**Selection from crystals of space group P3m1 by minimum direct gap**

This search targets a minimum direct gap of 2.29 eV, within 0.05 eV, among 8 crystals of space group P3m1. Each candidate is calculated separately with r2SCAN+D3(BJ) in GPAW. The crystal structures were relaxed beforehand with PBEsol.

Each candidate's mean atomic mass, known in advance, is given in the table.

| candidate | mean atomic mass (u) |
|---|---|
| MgZnAsI | 72.9 |
| AlGaInSb3 | 96.1 |
| BaAlSiH | 48.4 |
| ZnCdTeSe | 96.1 |
| GaBSbP | 58.3 |
| Cu5AuI6 | 106.3 |
| MgZnCd2S4 | 55.3 |
| Al4As3P | 45.5 |

Guided by earlier results for crystals of space group P3m1, in which the minimum direct gap is mostly smaller where the mean atomic mass is higher, the search proceeds accordingly.

First, Cu5AuI6 is calculated, yielding 1.26 eV. This is too low, so a crystal with a lower mean atomic mass follows: MgZnAsI, with 72.9 u. It gives 0.89 eV. The result for MgZnAsI moved away from the target, against the rule of thumb, so mean atomic mass does not account for everything. To raise the result, the search moves to a lower mean atomic mass with Al4As3P (45.5 u), which gives 2.29 eV. The search concludes with this crystal, which matches the target.